**Finding a crystal with a chosen mean nearest-neighbour distance among crystals of space group Fmmm**

Among 11 crystals of space group Fmmm, one is sought whose mean nearest-neighbour distance is 1.7186 Å within 0.0100 Å. Calculations with PBE in VASP are run on one candidate after another.

Already known for all candidates is the mean atomic mass, listed below.

```json
[
  {"candidate": "MnFe2Co2", "mean atomic mass (u)": 56.90},
  {"candidate": "FePd2Pt", "mean atomic mass (u)": 115.94},
  {"candidate": "Mg3W2", "mean atomic mass (u)": 88.12},
  {"candidate": "Cs2NiPd2Se4", "mean atomic mass (u)": 94.80},
  {"candidate": "CaSbCl", "mean atomic mass (u)": 65.76},
  {"candidate": "Ta2Al9W", "mean atomic mass (u)": 65.71},
  {"candidate": "W3Mo4", "mean atomic mass (u)": 133.62},
  {"candidate": "SnSiO4", "mean atomic mass (u)": 35.13},
  {"candidate": "Ti3TaSi4", "mean atomic mass (u)": 54.61},
  {"candidate": "VMo4", "mean atomic mass (u)": 86.95},
  {"candidate": "Zr2Mo", "mean atomic mass (u)": 92.80}
]
```

Earlier results for crystals of space group Fmmm show that those with a higher mean atomic mass mostly have a larger mean nearest-neighbour distance. We use this to choose the next candidate.

First up is MnFe2Co2, with a mean nearest-neighbour distance of 2.4398 Å.

That is above the target. A crystal with a lower mean atomic mass should help, so SnSiO4 (35.13 u) is next, giving 1.7212 Å.

This crystal meets the target, and we stop.